**Following the mean nearest-neighbour distance of CuCl (zinc blende) as the biaxial strain in the (110) plane changes, up to the target value**

We want the biaxial strain in the (110) plane at which CuCl (zinc blende) has a mean nearest-neighbour distance of 2.3320 Å, give or take 0.0009 Å. To find it we run PBE calculations with VASP 6.6.1. Keep in mind, though, that runs are possible at -1.5, -0.75, 0, +0.75 and +1.5 % and nowhere in between.

First we try -0.75 %. That gives 2.3402 Å.

The value so far is too high, and since stretching a crystal usually moves its atoms apart, the next setting to try is -1.5 %, which gives 2.3319 Å. That is close enough, and with two runs made the search is finished.